Calculations with PBEsol in the unnamed code are used to find at which strain along [110] under uniaxial stress the uniaxial stress of FeAu7 (Fm-3m) comes to 0.40 GPa, within 0.02 GPa. Calculations can be done at -2, -1, +1 and +2 % only.

At −1 %, the first run gives −0.44 GPa.

The last result is too low, and more stretching needs more tensile stress. The next setting is +2 %. It yields 0.40 GPa. That is close enough to 0.40 GPa. No further runs are needed.